The question here is at which share of Sn replaced by Ge the band gap of MgSn3O4 (P2_1/m) reaches 0.91 eV, within 0.03 eV. We answer it with WC calculations in SIESTA 5.4.2. The settings available for a run are 0, 16.7, 50, 83.3 and 100 %, and nothing in between.

Our first setting is 0 %, which gives 0.56 eV.

With the first run at the end of the range already too low, every remaining candidate lies on one side. The workflow picks 50 % and obtains 0.89 eV.

This is within the tolerance of the target, so the search stops here.